### Searching crystals of four elements for a given mean nearest-neighbour distance

Question: which of 13 crystals of four elements has a mean nearest-neighbour distance of 1.9918 Å, within 0.0400 Å? The mean nearest-neighbour distance is calculated with r2SCAN+D4 in the unnamed plane-wave code, one candidate at a time.

Known beforehand: the mean atomic mass of every candidate.

```
candidate	mean atomic mass (u)
Mg4ZnCdSe6 (P3m1)	62.40
LiH3CS3 (Pna2_1)	14.77
Al4CN2O (I-42m)	20.49
Li2MgSiS4 (Pmn2_1)	24.31
Al4BiSbAs2 (R3m)	73.56
AgCNO (Cmcm)	37.47
MgZnIn4O8 (F-43m)	48.35
Bi8Te3SeO8 (C2/m)	113.08
GaInCu2O4 (P-6m2)	46.95
AgBiPI (R3m)	118.68
Ga5AsP3N (Imm2)	53.05
MgZn3Cd2O6 (P31m)	45.10
MgZnCd2S4 (Pm)	55.34
```

Earlier results for crystals of four elements show a trend. Those with a higher mean atomic mass mostly have a larger mean nearest-neighbour distance. This guides the choice. Al4CN2O is calculated first. It gives 1.9022 Å. Too low. Next comes a crystal with a higher mean atomic mass, AgCNO (37.47 u). Result: 1.4334 Å. For AgCNO the value went the wrong way. The rule of thumb failed here. The mean atomic mass is not the only factor. The search continues. Since the result is too low, the next candidate has a higher mean atomic mass. This is Al4BiSbAs2, with 73.56 u. Its result: 2.5213 Å. A straight line through the last two results puts the target at a mean atomic mass of about 55.99 u. Of the candidates left, MgZnCd2S4 comes nearest, at 55.34 u. It gives 2.4108 Å. The result is above the target. So the next pick is MgZn3Cd2O6, with a lower mean atomic mass of 45.10 u. It gives 1.9863 Å. This crystal matches the target 1.9918 Å. The search stops after five runs.